**Share of Ge replaced by C needed for a target volume per atom in SiGe (zinc blende)**

Goal: find the share of Ge replaced by C at which SiGe (zinc blende) has a volume per atom of 20.470 Å³, within 0.500 Å³. We use LDA calculations in CP2K. Values are available at 0, 25, 50, 75 and 100 %. Other settings have no entries.

We start at 50 %. This gives 14.507 Å³. The result is below the target. A second run at 100 % shows the direction. It gives 10.074 Å³.

The last step led away from the target. We turn back and run at 25 %. This gives 17.402 Å³. The last step went the right way but not far enough. The next run is at 0 %, further on. It gives 20.589 Å³. This is within the tolerance. The search ends here.

The table below lists all runs described above, in the order they were made.

```
share replaced (%)  volume per atom (Å³)
50                                14.507
100                               10.074
25                                17.402
0                                 20.589
```